The aim is to find the biaxial strain in the (010) plane that brings the maximum zone-centre phonon frequency without LO shift of ZnCdO2 (Pmc2_1) to 541.44 cm⁻¹, within 0.80 cm⁻¹. We answer this with PBE+D3(BJ) in SIESTA. The available settings are limited to 0, +0.75, +1.5 and +2.25 %.

The first run, at +1.5 %, gives 530.39 cm⁻¹. The value falls short of the target. To find the direction, we run a second calculation at +0.75 %, which gives 539.91 cm⁻¹. The last step went the right way but not far enough, so we continue to 0 %. This gives 541.87 cm⁻¹. This meets the target: at 0 %, the value is 541.87 cm⁻¹, after three runs in total.